For Sn3SeS2 (C2/m), the strain along [001] under uniaxial stress giving a minimum direct gap of 0.204 eV (within 0.007 eV) is determined by a series of optB88-vdW runs in CP2K 2026.2. The geometries were taken from an earlier relaxation with rev-vdW-DF2. Calculations are available for -2, -1, 0, +1 and +2 % only.

At 0 %, the first run yields 0.238 eV.

The value is too high. Since one run does not show which way to go, a second run is made at +2 %, giving 0.317 eV.

Linear estimation from the last two results gives about -0.9 %. At -1 %, the nearest setting available, 0.204 eV is obtained.

The target is thus met within the tolerance after three runs.